Finding the pressure that gives NiPtSi (half-Heusler) a target volume per atom

For NiPtSi (half-Heusler), the pressure is varied until the volume per atom reaches 13.96 Å³ within 0.07 Å³. All runs use PBE in VASP. Calculations can be performed at 0, 5, 10, 15 and 20 GPa only.

A first calculation at 0 GPa gives 14.74 Å³. The current value is too high. Since pressure lowers the volume per atom, the next run uses 10 GPa, which gives 14.01 Å³. With this result inside the tolerance, the workflow finishes after two runs.